## Finding the biaxial strain in the (0001) plane at which Cd3HgTe4 (P3m1) reaches a target density

The aim here is to find the biaxial strain in the (0001) plane at which the density of Cd3HgTe4 (P3m1) equals 6.62 g/cm³ to within 0.01 g/cm³. The calculations use PET-OMAD-S+D3(BJ) as implemented in UPET. Calculations are available only at -0.5, 0, +0.5 and +1 %.

The first run, at +0.5 %, gives 6.55 g/cm³. It is known that stretching a crystal usually lowers its density. Given a result that is too low, the search continued with -0.5 %, which gave 6.62 g/cm³. The value falls within the tolerance, which ends the search after two runs.